Finding the right pressure for a chosen isotopically pure lattice thermal conductivity at 300 K in ZnAl2O4 (spinel)

We look for the pressure that gives ZnAl2O4 (spinel) an isotopically pure lattice thermal conductivity at 300 K of 38.9 W/(m K), within 0.5 W/(m K). Each run is a PBEsol calculation in Quantum ESPRESSO. Runs were possible at a fixed set of settings only. These were 0, 3, 6 and 12 GPa.

The search begins at 0 GPa, with a result of 29.1 W/(m K). The first run sat at one end of the range of settings, and its value was too low. That leaves only settings on one side. The next run uses 3 GPa. It gives 31.9 W/(m K).

Fitting a straight line to the last two runs gives about 10.5 GPa. So the next run is at 12 GPa. It gives 39.1 W/(m K). That meets the target of 38.9 W/(m K), so the search is over.

All of these runs are collected in the table below. They appear in the order they were made.

| pressure (GPa) | lattice thermal conductivity at 300 K, single isotopes (W/(m K)) |
|---|---|
| 0 | 29.1 |
| 3 | 31.9 |
| 12 | 39.1 |